### Finding the share of Ge replaced by As that gives SiGe (wurtzite) a target lattice parameter a

This search looks for the share of Ge replaced by As that brings the lattice parameter a of SiGe (wurtzite) to 3.9674 Å within 0.0030 Å, using VASP 6.6.1 with r2SCAN. The settings available for a run are 0, 5.56, 12.5 and 25 %, and nothing in between.

Our first setting is 12.5 %, which gives 3.9216 Å. That is too low, and one run does not tell us which way to go, so we try 25 % next. It gives 3.9686 Å. The result falls within the tolerance, which completes the search. Exactly 3.9674 Å would correspond to about 24.68 %, going by interpolation between the runs.